The aim is to find which of 9 crystals of three elements has a mean nearest-neighbour distance of 2.2959 Å, within 0.0400 Å. The mean nearest-neighbour distance is calculated with PBE in the unnamed plane-wave code, one candidate at a time.

The table below gives the known mean atomic mass of every candidate.

| candidate | structure | mean atomic mass (u) |
|---|---|---|
| CaFe2Se4 | spinel | 67 |
| Pb4SeS3 | Cmmm | 125 |
| Ta3SiGe5 | C2 | 104 |
| W2TeO9 | Cmmm | 53 |
| VMnB4 | Pmmm | 25 |
| Sn3TeS2 | P-3m1 | 91 |
| CrCoSi2 | P2_1 | 42 |
| Mn3Fe7Co4 | P4/mmm | 57 |
| Ge4Se3S | Pm-3m | 70 |

Among crystals of three elements, a higher mean atomic mass has mostly gone together with a larger mean nearest-neighbour distance in earlier results, and the search uses this as a guide. The first calculation, for Ta3SiGe5, yields a mean nearest-neighbour distance of 2.6490 Å. The value is above the target. The next candidate therefore has a lower mean atomic mass: CaFe2Se4, at 67 u, gives 2.5138 Å. The result lies above the target, so the next choice is Mn3Fe7Co4, with a lower mean atomic mass of 57 u. This gives 2.4464 Å. Joining the last two results with a straight line points to a mean atomic mass of about 35 u. Among those still untried, CrCoSi2 (42 u) is nearest, and its result is 2.3053 Å. The result falls within the tolerance, so this crystal is the one sought, found after four runs.